Target density among crystals of space group C222

Target: a density of 2.816 g/cm³ within 0.200 g/cm³, among 14 crystals of space group C222. Each candidate is calculated in turn with PET-OMat-S in UPET 0.3.1. The candidates, with their known mean atomic mass:

| candidate | mean atomic mass (u) |
|---|---|
| HfTi2NbO8 | 41 |
| TiAl8Cu3 | 38 |
| Zr3HfO8 | 48 |
| CdNiBi8 | 184 |
| AuSn2Sb2 | 136 |
| GaInSb2 | 107 |
| Ti2PdSi3 | 48 |
| NbW2Si6 | 70 |
| ZrTi2NbO8 | 34 |
| Cr2MoPb6 | 160 |
| Al4Cu2AsPSe4 | 55 |
| Zr2Ni2PtRuSi4 | 71 |
| TiGe2O6 | 32 |
| ZrTi3Si4Ge4 | 53 |

Among crystals of space group C222, those with a higher mean atomic mass have mostly had a higher density in earlier results, and the choice of candidates follows this.

1. Starting with GaInSb2 gives 6.767 g/cm³.
2. Since the value is too high, the search moves to a lower mean atomic mass: TiGe2O6 (32 u), giving 2.943 g/cm³.

The result is within the tolerance, and this crystal is the one sought.